Here we're looking for the biaxial strain in the (100) plane that gives Al6FeMo (C2/m) an in-plane stress of 2.786 GPa, within 0.700 GPa. The calculations are done with MACE-MPA-0 in MACE 0.3.16. Keep in mind that the choices are -2.4, -1.2, +1.2 and +2.4 %. We can't do a run at any other setting.

Our first run is at -1.2 %, and it comes out at -3.836 GPa. We know that more stretching needs more tensile stress. With the current value too low, the sensible next step is +2.4 %, and that gives 5.921 GPa. A linear estimate based on the last two runs says about +1.2 %. The nearest setting we have is +1.2 %, giving 3.237 GPa. That's within the tolerance of the target, so we can stop here.